The task is to find the biaxial strain in the (10-10) plane at which GaN (wurtzite) has a band gap of 2.714 eV, within 0.030 eV. The calculations use GLLB-SC in GPAW. The geometries come from an earlier relaxation with r2SCAN. Results can be obtained at -2, -1, 0, +1 and +2 % only.

The search starts at 0 %. The result is 3.163 eV. The value is above the target. With one point the direction is unknown. A second run at +1 % gives 2.935 eV. By a straight line through the last two results, the target lies at about +2.0 %. The nearest setting available is +2 %. There the result is 2.715 eV. This is within the tolerance of the target. The search ends with three runs in total.